The task is to find, among 14 crystals of space group P2/m, one with a formation energy of −0.5887 eV/atom, to within 0.1000 eV/atom. Each candidate is calculated separately with PBEsol in the unnamed code. The table below lists the mean nearest-neighbour distance of each candidate, taken from earlier calculations.

| candidate | mean nearest-neighbour distance (Å) |
|---|---|
| W3Mo | 2.722 |
| Zr5HfN6 | 2.258 |
| La2Fe3Ru3Si4 | 2.479 |
| TaNbMo2 | 2.741 |
| Al5Ag | 2.786 |
| CsRbBi2F8 | 2.404 |
| HfTiMo2O8 | 1.995 |
| ZrWTe2Se2 | 2.641 |
| ZrVMo2 | 2.661 |
| ErNbMo2 | 2.751 |
| Co3Ni4Cu | 2.424 |
| Co8PdRu | 2.434 |
| ZrHf3O8 | 2.084 |
| MnFe4Ni5 | 2.455 |

Within crystals of space group P2/m, the formation energy has mostly been higher where the mean nearest-neighbour distance is larger, according to earlier results. This rule, limited to crystals of space group P2/m, steers the choice of candidates.

First calculated is TaNbMo2, and the result is −0.0936 eV/atom. The value is too high. A smaller mean nearest-neighbour distance should help, so ZrWTe2Se2 (2.641 Å) is next. Its result is −0.5582 eV/atom. This crystal meets the target of −0.5887 eV/atom, and the search stops after two runs.